Search among crystals that contain selenium for a target formation energy

Calculations with LDA in GPAW 26.7.0 are made for one candidate at a time, to find which of 11 crystals that contain selenium has a formation energy of -1.039 eV/atom within 0.030 eV/atom.

Values of the mean atomic mass are known for all candidates and are summarised below.

| candidate | structure | mean atomic mass (u) |
|---|---|---|
| Ag2Se | antifluorite | 98 |
| Mg4Te3Se | P-43m | 70 |
| Cd3PbSe4 | Cm | 108 |
| Sc2GeTe3Se | Imm2 | 89 |
| Mg2Cd2SeS3 | Pmm2 | 56 |
| MgCd2Se3 | P3m1 | 81 |
| NiSe | NiAs type | 69 |
| ZnBeTeSe | P3m1 | 70 |
| K2PtSeS | Pmmm | 77 |
| Cd2TeSe | R-3m | 108 |
| Ge2Pb2Te3Se2S | Cm | 113 |

Earlier results for crystals that contain selenium show that a higher mean atomic mass mostly goes with a higher formation energy. This is used to guide the choice.

The first candidate is Ag2Se, for which a formation energy of 0.059 eV/atom is obtained. The value lies above the target. The next candidate, Mg2Cd2SeS3, has a lower mean atomic mass (56 u) and yields -1.045 eV/atom. With this result, the search is concluded. This crystal meets the target.